The question was which of 13 crystals of space group I4/mmm had a basal-plane Drude plasma energy of 4.5 eV, within 0.2 eV. We calculated the basal-plane Drude plasma energy one candidate at a time, with r2SCAN in the unnamed plane-wave code.

The table shows the Fermi velocity of the candidates, as found in earlier calculations.

```
candidate  mean Fermi velocity (×10⁵ m/s)
Cu3Pt                               7.762
VW2                                 6.897
WGe2                                4.724
TiIn2                               3.980
Cu2AgAu                            11.693
Cu3Sn                              10.340
Pt2Mo                               2.407
Ti2AlCu                             3.227
InAg3                              13.435
CuPt3                               2.706
Cu3Si                               9.473
Cu2Ir                               3.939
InCuPd2                            10.688
```

For crystals of space group I4/mmm, earlier data linked Fermi velocity and basal-plane Drude plasma energy. A higher Fermi velocity mostly came with a higher basal-plane Drude plasma energy. That guided which candidate we tried. A first calculation on Cu2Ir gave a basal-plane Drude plasma energy of 7.8 eV. The result was above the target. We chose CuPt3, whose Fermi velocity was lower at 2.706 ×10⁵ m/s. It gave 5.3 eV. This was too high. We picked Pt2Mo, with a lower Fermi velocity of 2.407 ×10⁵ m/s. The result was 2.8 eV. The target window for Fermi velocity was set at 2.407 ×10⁵ m/s to 2.706 ×10⁵ m/s. It followed from the earlier results and the rule that guided the search. No candidate left untried had a Fermi velocity inside it. The nearest value was CuPt3's, 5.3 eV. The search ended there.